Of 14 sheets that contain indium, we looked for one with a band gap of 1.005 eV to within 0.070 eV, calculating the band gap with LDA in CP2K for one candidate at a time. The table below lists the mean nearest-neighbour distance of each candidate from earlier calculations.

```
candidate                        form  mean nearest-neighbour distance (Å)
InSe       parallel, Se over a hollow                                2.626
InI3                     single layer                                2.899
GaInSe3                  single layer                                2.477
InTe             parallel, Te over In                                2.784
InSbSe3                      2 layers                                2.744
InSbTe3                      2 layers                                2.956
InGeSbTe4                    2 layers                                2.924
InBr3                    single layer                                2.669
InSb                     single layer                                2.936
In2SeS            parallel, S over In                                2.565
ScInTeSe2                single layer                                2.721
In2TeSeS                 single layer                                2.686
GaIn3Se4                 single layer                                2.551
ScInGeTe4                single layer                                2.814
```

We relied on a trend seen earlier for sheets that contain indium, where those with a larger mean nearest-neighbour distance mostly had a smaller band gap.

We started with ScInTeSe2, which gave 0.158 eV. This was too low, so the next candidate had a smaller mean nearest-neighbour distance: GaIn3Se4, at 2.551 Å. It gave 1.614 eV. The linear estimate pointed to a mean nearest-neighbour distance of about 2.622 Å. Among the remaining candidates, InSe was nearest with 2.626 Å, and it gave 0.999 eV. This was the crystal the search had been looking for, found after three runs.